Finding a target minimum direct gap among crystals of space group R3m

This search looks for a crystal with a minimum direct gap of 3.7 eV, within 0.1 eV, among 10 crystals of space group R3m. Each candidate in turn gets an LDA calculation in ABINIT 10.8.3. Earlier calculations provide the following values of the mean nearest-neighbour distance for the candidates.

```
candidate,mean nearest-neighbour distance (Å)
MgZnSe2,2.44
Al2SbP,2.43
AlBN2,1.64
GaAlN2,1.89
BN,1.44
KNbO3,2.07
MgZnTe2,2.64
NaNbO3,2.01
MgZnO2,1.94
CaSnO3,2.06
```

The choice follows a trend in earlier results for crystals of space group R3m: where the mean nearest-neighbour distance is larger, the minimum direct gap is mostly smaller.

We start with MgZnSe2, which gives 1.6 eV.

To bring the result up toward the target, we choose a smaller mean nearest-neighbour distance: GaAlN2 with 1.89 Å, giving 2.8 eV.

A straight line through the last two results puts the target at a mean nearest-neighbour distance of about 1.48 Å. Of the remaining candidates, BN comes nearest (1.44 Å) and gives 4.6 eV.

Joining the last two results by a straight line gives a mean nearest-neighbour distance of roughly 1.66 Å. We take AlBN2 (1.64 Å), the nearest candidate left, and obtain 3.8 eV.

This meets the target of 3.7 eV, and the search stops after four runs.